This search identifies, among 12 crystals of space group R32, a crystal whose density equals 2.9 g/cm³ within 0.3 g/cm³, calculating one candidate at a time (LDA, GPAW).

The mean atomic mass, already known, is listed for each candidate:

```
candidate  mean atomic mass (u)
B3AsN2                    22.56
Nb3V3Sn2                  83.62
LaAl2InO6                 40.37
YInO3                     50.34
Ni3S2                     48.04
Zr3Ti3Hg2                102.31
LaYAl2O6                  37.78
Zr3Nb3Hg2                119.20
TaV2N3                    54.14
BaCO3                     39.47
AlGaO3                    28.94
TaNb2N3                   68.13
```

Guided by earlier results, in which crystals of space group R32 with a higher mean atomic mass mostly show a higher density, the search proceeds accordingly.

1. The calculation begins with Zr3Ti3Hg2 and yields 9.3 g/cm³.
2. The result exceeds the target. Next is AlGaO3, with a lower mean atomic mass of 28.94 u, which yields 5.3 g/cm³.
3. Since the value lies above the target, we turn to B3AsN2, whose mean atomic mass is lower at 22.56 u. It gives 3.0 g/cm³.

The search stops here: this is the crystal sought.